Calculations with rVV10 in the unnamed code, made for one candidate at a time, are used to identify which of 12 crystals of four elements has a minimum direct gap of 3.69 eV, within 0.07 eV. Each candidate's mean atomic mass, known beforehand, is given in the following table.

```
candidate,mean atomic mass (u)
H2C4SN (P2_1/c),12.02
ZrSnSeS3 (P3m1),64.18
H4CSN2 (P-42_1m),9.51
Sr2HfSnO6 (P4/mmm),56.84
ZrHf2Se5S (P3m1),97.24
W2Mo3Se7S3 (Cm),86.97
GaInSeS2 (Cmc2_1),65.53
ZnPbTeSe (R3m),119.79
GeBi3SbSe7 (P3m1),114.51
Ca2NbBiO6 (Pmm2),47.80
AgBP2S6 (C2),37.30
MgGe2SnO4 (P4mm),44.03
```

Among crystals of four elements, a higher mean atomic mass has mostly gone with a smaller minimum direct gap in earlier results. The choice of candidate follows this.

First in line is MgGe2SnO4. Its calculated minimum direct gap is 1.86 eV.

Too low a result leads to H4CSN2, a candidate with a lower mean atomic mass (9.51 u). The calculation gives 3.73 eV.

With this value inside the tolerance, the search is complete after two runs.